# Finding the strain along [001] under uniaxial stress that gives ZrTaSi4 (F222) a chosen density

Suppose we want the density of ZrTaSi4 (F222) to be 6.94 g/cm³, within 0.01 g/cm³. At which strain along [001] under uniaxial stress does this happen? We find out through calculations with PBEsol, run in VASP 6.6.1. Only 0, +1, +2 and +3 % are available as settings for the runs, and any answer must be chosen from among them.

Our first calculation, at 0 %, yields 7.02 g/cm³.
With a value that is too high, we can use what physics tells us to pick the next setting. In this case stretching a crystal usually lowers its density, which points toward +1 %, and that setting gives 6.98 g/cm³.
The last two runs define a straight line that crosses the target at around +2.0 %. At +2 %, the closest setting to that, the result is 6.94 g/cm³.
This is close enough to 6.94 g/cm³ to count as a match, so no further runs are needed. In total we made three runs.